# Screening crystals of space group P4/nmm that contain nitrogen for a chosen bulk modulus

This part of the report searches 11 crystals of space group P4/nmm that contain nitrogen for one with a bulk modulus of 269.4 GPa, within 8.0 GPa, and the bulk modulus of each candidate is calculated in turn with PET-OMat-S in UPET. From earlier calculations, the formation energy is available for every candidate, as shown in the following table.

```
candidate  formation energy (eV/atom)
CaHfN2                        -1.4859
CrWN                          -0.1830
ScInN2                        -0.8246
LaMgBN                        -0.7150
HfNbN                         -1.1586
ZrHfN2                        -1.8142
TaNbN                         -0.7165
TaVN                          -0.8870
RuWN                          -0.1283
TaRuN                         -0.6433
NbMoN                         -0.7122
```

Earlier results for crystals of space group P4/nmm that contain nitrogen show that those with a higher formation energy mostly also have a higher bulk modulus, and this trend was used to guide the choice of candidates.

The first calculation was done for CrWN, and the result is 309.1 GPa. The result is too high, which points to a lower formation energy. The next candidate is therefore TaRuN, with a formation energy of -0.6433 eV/atom, and it gives 285.0 GPa. A straight line through the last two results puts the target at a formation energy of about -0.9413 eV/atom. Of the remaining candidates, TaVN comes closest with -0.8870 eV/atom, and it gives 269.3 GPa. That is within the tolerance, which identifies this crystal as the one being searched for.